The task is to find, among 16 crystals that contain beryllium, one whose band gap is 1.86 eV within 0.20 eV. Candidates are calculated one by one with PBE, using GPAW 26.7.0 with local orbitals. The structures used here are those obtained from a preceding relaxation with PBEsol. For every candidate the mean atomic mass is known in advance. The values are given below.

```
candidate	mean atomic mass (u)
MnBe3CdAu3 (R3)	98.2
Zn3Be2CdTe6 (P1)	91.0
Be4Te3S (P-43m)	56.4
Be4TeS3 (P-43m)	32.5
Be2TeS (P-4m2)	44.4
Zn2BeTe3 (Imm2)	87.1
ZnBeS2 (P-4m2)	34.6
LiMnBe3Au3 (R3)	85.0
MnBe3Au3Hg (R3)	109.2
CaBe2As2 (P-3m1)	41.6
BeS (zinc blende)	20.5
BeCd2Te3 (Imm2)	102.8
LiBeAs (P4/nmm)	30.3
Be2C (antifluorite)	10.0
MnBe3AgAu3 (R3)	97.6
KBe2BO3F2 (R32)	17.1
```

For crystals that contain beryllium, earlier results link a higher mean atomic mass to a smaller band gap in most cases. The choice of the next candidate follows this rule. For KBe2BO3F2, the first candidate, the calculation gives 6.29 eV. With the last value too high, BeCd2Te3 is taken next, as its mean atomic mass (102.8 u) is higher. The calculation yields 1.32 eV. Fitting a straight line to the last two results gives about 93.5 u as the mean atomic mass for the target. With 91.0 u, Zn3Be2CdTe6 is the nearest candidate left, and it comes out at 1.76 eV. This crystal is the one sought, and the search ends after three runs.